### Matching a wanted mean nearest-neighbour distance among crystals that contain indium

The question is which of 10 crystals that contain indium has a mean nearest-neighbour distance of 2.6276 Å, within 0.0300 Å. The mean nearest-neighbour distance is calculated with PBE in Quantum ESPRESSO, for one candidate at a time.

For each candidate, the known mean atomic mass is listed below.

| candidate | structure | mean atomic mass (u) |
|---|---|---|
| Ga2In3As5 | I-4m2 | 86 |
| AlInSb2N4 | P3m1 | 55 |
| In2O3 | Pnma | 56 |
| In4As3P | Cm | 89 |
| LiIn2Ir | Heusler | 107 |
| In2Au | antifluorite | 142 |
| AlGa3InN5 | Imm2 | 42 |
| TaVIn2O8 | Amm2 | 49 |
| TiInAs2 | P3m1 | 78 |
| InFeO3 | R-3 | 44 |

Among crystals that contain indium, the mean atomic mass and the mean nearest-neighbour distance mostly rise together. So a higher mean atomic mass points to a larger mean nearest-neighbour distance. This guides the next choice. LiIn2Ir is the first candidate. Its mean nearest-neighbour distance is 2.8264 Å. This lies above the target. A crystal with a lower mean atomic mass is tried next: In4As3P, at 89 u. The result is 2.6310 Å. This is the crystal that was looked for. The search ends here.